Task: among 11 crystals of three elements, locate one whose formation energy lies within 0.1000 eV/atom of -0.4292 eV/atom. Each candidate gets its own PBEsol calculation in the unnamed plane-wave code.

The volumes per atom of the candidates come from earlier calculations and are listed below.

```json
[
  {"candidate": "ZrTiO4", "structure": "P4/mmm", "volume per atom (Å³)": 9.99},
  {"candidate": "Zn2SeS", "structure": "R-3m", "volume per atom (Å³)": 17.02},
  {"candidate": "HgPb3S4", "structure": "P-43m", "volume per atom (Å³)": 32.35},
  {"candidate": "ThY3N4", "structure": "Pm-3m", "volume per atom (Å³)": 15.06},
  {"candidate": "NbAl5Pt2", "structure": "I4/mmm", "volume per atom (Å³)": 15.19},
  {"candidate": "ScNiGe", "structure": "P-62m", "volume per atom (Å³)": 14.97},
  {"candidate": "In3Sb2As", "structure": "P3m1", "volume per atom (Å³)": 32.46},
  {"candidate": "CsSnF3", "structure": "cubic perovskite", "volume per atom (Å³)": 20.96},
  {"candidate": "Zr3SnO8", "structure": "Pm-3m", "volume per atom (Å³)": 10.89},
  {"candidate": "Nd2TeS2", "structure": "P-3m1", "volume per atom (Å³)": 27.14},
  {"candidate": "Ta3WMo2", "structure": "Amm2", "volume per atom (Å³)": 16.42}
]
```

Within crystals of three elements, earlier results show that a larger volume per atom mostly means a higher formation energy. The search relies on this rule for these crystals only. ScNiGe goes first, with a formation energy of -0.8387 eV/atom. Below target, so a larger volume per atom is next: Zn2SeS (17.02 Å³) gives -0.4759 eV/atom. The result meets the target of -0.4292 eV/atom, so this crystal is the answer.